For Zr2TiVS8 (P-3m1), I searched for the pressure that gives a density of 3.80 g/cm³ within 0.02 g/cm³, using calculations with r2SCAN+D3(BJ) in VASP. My calculations are limited to the settings 0, 1, 2 and 4 GPa.

At 0 GPa, where I began, the value came out as 3.64 g/cm³. The value so far was too low. Since pressure raises the density, I moved to 1 GPa, which gave 3.73 g/cm³. A straight line through the last two runs reaches the target at about 1.8 GPa. The nearest setting I could use was 2 GPa, and it gave 3.81 g/cm³. The result is within the tolerance, which ended the search after three runs.